**Searching crystals that contain palladium for a target mean nearest-neighbour distance**

Among 14 crystals that contain palladium, which one comes to a mean nearest-neighbour distance of 2.82 Å, within 0.01 Å? To find out, EAM calculations are run in LAMMPS, one crystal at a time.

The table below gives the known mean atomic mass of each candidate.

```
candidate     structure  mean atomic mass (u)
CoNi3Pd2           Amm2                 74.64
AuPd            WC type                151.69
FePd2Pt         Heusler                115.94
Fe2Co3Pd3         P-4m2                 75.97
AuPd3Pt            Pmmm                142.26
PdPt           I4_1/amd                150.75
NiAg2Pd            Pmmm                 95.21
CoNi4Pd2Pt         P4mm                 87.70
Fe3Ni4Pd2Pt3       Pmm2                100.03
Ni3Pd              R-3m                 70.62
Pd2Pt             P-3m1                135.97
Fe3Co3Pd             R3                 64.39
Co4PdPt            R-3m                 89.54
CoNiPd2            P3m1                 82.62
```

In previous results for crystals that contain palladium, the mean nearest-neighbour distance is mostly larger when the mean atomic mass is higher. That trend guides which candidate to try.

We start with AuPd3Pt. Its mean nearest-neighbour distance comes out as 2.74 Å. That is below the target, so the next candidate has a higher mean atomic mass: AuPd, at 151.69 u. It gives 2.82 Å. That matches the target 2.82 Å within the tolerance, and the search ends after two runs.